Among 13 crystals that contain lead, we looked for a Young's modulus of 26.56 GPa, within 2.00 GPa. The Young's modulus was computed with PET-OMat-S+D3(BJ) in UPET 0.3.1 for one candidate at a time. For each candidate, the volume per atom is known from earlier calculations, as shown in the following table.

```json
[
  {"candidate": "ZnPbTe2 (P6_3mc)", "volume per atom (Å³)": 34.090},
  {"candidate": "Si3Ge4Pb (Amm2)", "volume per atom (Å³)": 23.622},
  {"candidate": "Cs4Sn3PbBr12 (Im-3m)", "volume per atom (Å³)": 40.037},
  {"candidate": "CsRbPb2Cl6 (Pmn2_1)", "volume per atom (Å³)": 32.096},
  {"candidate": "TiPbI6 (R3)", "volume per atom (Å³)": 38.710},
  {"candidate": "HgPbSe2 (P3m1)", "volume per atom (Å³)": 31.878},
  {"candidate": "Cs4SnPb3Br12 (Im-3m)", "volume per atom (Å³)": 41.121},
  {"candidate": "Cs2SnPbCl6 (P4/m)", "volume per atom (Å³)": 34.636},
  {"candidate": "MgCdPb2P4 (I-4)", "volume per atom (Å³)": 26.380},
  {"candidate": "K8SnPbI12 (P2/m)", "volume per atom (Å³)": 40.273},
  {"candidate": "Cd3PbSe4 (Cm)", "volume per atom (Å³)": 28.773},
  {"candidate": "CsRbPb2I6 (Pmn2_1)", "volume per atom (Å³)": 43.379},
  {"candidate": "PbBi6S10 (R-3m)", "volume per atom (Å³)": 25.562}
]
```

We guided the choice by a trend seen in earlier results for crystals that contain lead. Those with a larger volume per atom mostly show a lower Young's modulus.

We began with Cs4SnPb3Br12, which gives 22.40 GPa.

To raise the result, we chose Cs4Sn3PbBr12, whose volume per atom is smaller (40.037 Å³). This gives 23.72 GPa.

The result falls short of the target. TiPbI6, with its smaller volume per atom of 38.710 Å³, gives 16.99 GPa.

The result for TiPbI6 moved away from the target, against the rule of thumb. The volume per atom is not all that counts. To raise the result, we chose Cs2SnPbCl6, whose volume per atom is smaller (34.636 Å³). This gives 23.21 GPa.

The linear estimate for the volume per atom is 32.442 Å³. Among those left, CsRbPb2Cl6 is closest, at 32.096 Å³. Its value is 20.97 GPa.

For CsRbPb2Cl6, the value went the wrong way. The volume per atom alone does not decide the result. To raise the result, we chose Cd3PbSe4, whose volume per atom is smaller (28.773 Å³). This gives 26.37 GPa.

The result is within the tolerance, so the search ends with this crystal after six runs.